Target lattice parameter a for Mg2Ge (antifluorite): a search over share of Mg replaced by Ca

The aim of this search is to find the share of Mg replaced by Ca at which the lattice parameter a of Mg2Ge (antifluorite) reaches 6.3495 Å, within 0.0400 Å. Each setting is checked by a calculation with PBEsol in VASP. The available settings are 0, 12.5, 50, 75 and 100 %, and runs at any other setting are not possible.

Starting at 75 %, the workflow obtains 6.9642 Å.

The value lies above the target. Since one run alone does not reveal the direction, a second run is made at 100 %, which gives 7.1168 Å.

The last step moved the value the wrong way, so the next run is at 50 %, on the other side, and gives 6.7122 Å.

The linear estimate from the last two runs is about 5 %. Taking the nearest available setting, 0 %, the calculation gives 6.3586 Å.

Since the result falls inside the tolerance, the search is complete after four runs.